**The pressure at which BaSn2PbO6 (P4/mmm) attains a specified mean nearest-neighbour distance**

This brief records a search for the pressure that brings the mean nearest-neighbour distance of BaSn2PbO6 (P4/mmm) to 2.158 Å, to within 0.003 Å, using PBEsol as implemented in Quantum ESPRESSO. Only the settings 0, 5, 10 and 15 GPa are accessible to the calculations.

At 0 GPa, the initial calculation yields 2.215 Å. At this stage the result is too high. It is known that pressure usually brings the atoms closer together. The search therefore moves to 10 GPa, where the value is 2.174 Å. A straight line through the last two runs reaches the target at about 13.9 GPa. The nearest available setting, 15 GPa, gives 2.158 Å. This lies within the tolerance, and the search ends here.